Using VASP with PBE, we search for the biaxial strain in the (001) plane at which the strain normal to the plane of AlGa5P2N4 (Cm) equals -1.43 %, allowing 0.10 %. Runs can be performed at -2, -1, +1 and +2 %, but not at any intermediate setting.

We start at -2 %, which gives 1.46 %. The result so far is too high. Since a crystal that is stretched in a plane usually gets thinner across it, we move to +1 %, which gives -0.71 %.

Drawing a straight line through the latest two points puts the target near +2.0 %. At +2 %, the closest setting, the result is -1.42 %. This lies within the tolerance, which completes the search.